Target: a mean nearest-neighbour distance of 2.9588 Å, within 0.0300 Å, among 11 crystals of space group Cmcm. Calculations are PET-MAD-S 1.6 in UPET 0.3.1, one candidate per run. The table below gives the mean atomic mass of each candidate, which I already had.

| candidate | mean atomic mass (u) |
|---|---|
| K2AuSb | 99.2 |
| V3GeN | 47.9 |
| BaFe2S3 | 57.5 |
| CaLiF3 | 20.8 |
| Na2CuP | 35.1 |
| ZrGe | 81.9 |
| La3NbO7 | 56.5 |
| BaSi | 82.7 |
| TlCl | 119.9 |
| LiAg | 57.4 |
| HfPt | 186.8 |

Earlier results for crystals of space group Cmcm show that those with a higher mean atomic mass mostly have a larger mean nearest-neighbour distance. I use this to choose the next candidate.

1. The first candidate is TlCl, and its mean nearest-neighbour distance comes out as 2.9928 Å.
2. Too high. I moved to K2AuSb, whose mean atomic mass is lower (99.2 u), and got 3.1001 Å.
3. With K2AuSb the result got further from the target, so the mean atomic mass alone does not decide it. To bring the value down I chose ZrGe, whose mean atomic mass of 81.9 u is lower. Its result is 2.7046 Å.
4. By a straight line through the last two points, the target lies at a mean atomic mass of about 93.0 u. Of the candidates left, BaSi is closest with 82.7 u. It gives 2.9489 Å.

Close enough to 2.9588 Å. This is the one.